**Biaxial strain in the (001) plane needed for the target in-plane stress of CoPd2RuSi8 (P4mm)**

Using PET-OMat-S in UPET, we search for the biaxial strain in the (001) plane at which the in-plane stress of CoPd2RuSi8 (P4mm) equals −1.21 GPa within 0.20 GPa. At present, runs can be done only at -3, -1.5, +1.5 and +3 %.

At +1.5 %, the first run gives 1.06 GPa. So far the result is too high, and more stretching needs more tensile stress. The search therefore moves to −3 %, giving −2.31 GPa. The last two runs, joined by a straight line, point to about −1.5 %. The nearest setting available is −1.5 %, which gives −1.25 GPa. That lies within tolerance of the target of −1.21 GPa. The search ends after three runs.